A target volume per atom of 23.914 Å³, with a tolerance of 0.040 Å³, is set for IrTe2 (CdI2 type). The required biaxial strain in the (11-20) plane is located by calculations with PBE+D3(BJ) in VASP. Only the settings -1.5, -0.75, 0, +0.75 and +1.5 % are available for runs.

The first run, at 0 %, gives 23.688 Å³.

Because stretching a crystal usually gives it more volume, and the value so far is too low, the search was moved to +0.75 %. A value of 23.893 Å³ was found.

With this, 23.914 Å³ is reached within the tolerance, and no further setting is tried.